Of 13 films that contain selenium, the aim was to identify one with an ionisation energy of 5.182 eV, to within 0.060 eV. The ionisation energy was obtained with PBEsol in GPAW, candidate by candidate. The band gap of each candidate was already known from earlier calculations and is listed below.

| candidate | crystal structure | film | band gap (eV) |
|---|---|---|---|
| Pb3TeSe2(010) | C2/c | 19.8 Å | 0.2 |
| GePbSeS(110) | Pmn2_1 | 7.6 Å | 0.6 |
| MgScSe2I(100) | I-4m2 | 4.3 Å | 1.7 |
| GaInTl2Se4(110) | P2/m | 17.0 Å | 0.2 |
| Sc2TeSeO(11-20) | R3m | 3.7 Å | 1.4 |
| Ge2SnTe2Se(010) | Cm | 10.4 Å | 0.4 |
| ZnSe(110) | zinc blende | 12.0 Å | 1.7 |
| KVSe2(001) | C2/c | 5.2 Å | 0.2 |
| Hg2TeSe(110) | Pmc2_1 | 3.9 Å | 1.0 |
| MgZn3SeS3(010) | Cm | 9.7 Å | 2.5 |
| SnPb2Te2Se(10-10) | P-3m1 | 11.5 Å | 0.3 |
| Cd2TeSe(11-20) | R3m | 6.7 Å | 1.4 |
| TaSeN(001) | P2_1/c | 11.2 Å | 0.2 |

Earlier results for films that contain selenium showed that those with a larger band gap mostly had a higher ionisation energy, and this guided the choice of candidates.

The first candidate was Ge2SnTe2Se(010), whose ionisation energy came out as 4.598 eV.

Since the result was too low, the next candidate was chosen with a larger band gap. This was Sc2TeSeO(11-20) (1.4 eV), which gave 5.619 eV.

A straight line through the last two results gave about 1.0 eV for the band gap at the target. The candidate left closest to this was Hg2TeSe(110), at 1.0 eV, and it gave 5.164 eV.

With this result the crystal being looked for had been found, after three runs.